The strain normal to the plane of YScNb2O8 (P2) was calculated with VASP at the PBEsol level for several values of the biaxial strain in the (001) plane, until a value of 0.947 % was reached within 0.080 %. Runs can be performed only at the settings -1.5, -0.75, +0.75 and +1.5 %, and no intermediate values are accessible.

A first run at -0.75 % gave 0.434 %.

The value obtained so far was too low. Since a crystal that is stretched in a plane usually gets thinner across it, the search moved to -1.5 %, which gave 0.950 %. At -1.5 %, the value of 0.950 % agrees with the target of 0.947 %, so no further runs were needed beyond these two runs.